### Selecting one of the films that contain aluminium by its minimum direct gap

Among 12 films that contain aluminium, we look for one with a minimum direct gap of 0.8 eV ± 0.1 eV. Candidates are calculated one by one with PBE in VASP. From earlier calculations, the candidates have the following mean nearest-neighbour distances:

\begin{tabular}{lrrr}
\hline
candidate & crystal structure & film & mean nearest-neighbour distance (Å) \\
\hline
AlN(10-10) & wurtzite & 10.8 Å & 1.8480 \\
AlInO3(11-20) & R3c & 7.8 Å & 1.9144 \\
Al4GaAs5(11-20) & R3m & 4.1 Å & 2.4177 \\
Sc2Al3GaN6(100) & C2/m & 13.6 Å & 2.0268 \\
Al4C3(10-11) & R-3m & 8.7 Å & 1.9570 \\
Al2InP3(11-20) & P3m1 & 8.0 Å & 2.3824 \\
AlGaO3(100) & C2/m & 5.9 Å & 1.8550 \\
AlIn2SbP2(010) & Imm2 & 10.7 Å & 2.5473 \\
Al2In3As4P(11-20) & R3m & 8.4 Å & 2.5311 \\
AlGa2AsPN(010) & – & 7 Å, As at the surface & 2.0594 \\
AlGa2AsP2(11-20) & P3m1 & 4.0 Å & 2.3316 \\
AlInSbAs(110) & P222\_1 & 13.1 Å & 2.5943 \\
\hline
\end{tabular}

In earlier results on films that contain aluminium, the minimum direct gap was mostly smaller for those with a larger mean nearest-neighbour distance. This trend guides the choice.

For AlGa2AsP2(11-20), the first candidate, the calculated minimum direct gap is 2.0 eV.

This is too high, so the next candidate has a larger mean nearest-neighbour distance: AlInSbAs(110), at 2.5943 Å. It gives 0.8 eV.

That matches the target of 0.8 eV, and the search among the crystals stops here.